I want to know at which strain along [010] under uniaxial stress the mean nearest-neighbour distance of Sc2AlGaO6 (Cm) comes to 1.9355 Å, within 0.0006 Å. To find out, I run MACE-MPA-0 calculations in MACE. I can only run the calculation at the following settings: -3, -2, -1 and 0 %.

I begin at -2 %, which gives 1.9311 Å.

My result is too low at this point. Since stretching a crystal usually moves its atoms apart, the next setting should be 0 %. It gives 1.9390 Å.

If I draw a straight line through the last two results, it meets the target near -0.9 %. I run the closest available setting, -1 %, and obtain 1.9352 Å.

That is close enough to the target of 1.9355 Å, and I stop after three runs.

The table below lists all the runs I have just described, in the order in which I made them.

| strain (%) | mean nearest-neighbour distance (Å) |
|---|---|
| -2 | 1.9311 |
| 0 | 1.9390 |
| -1 | 1.9352 |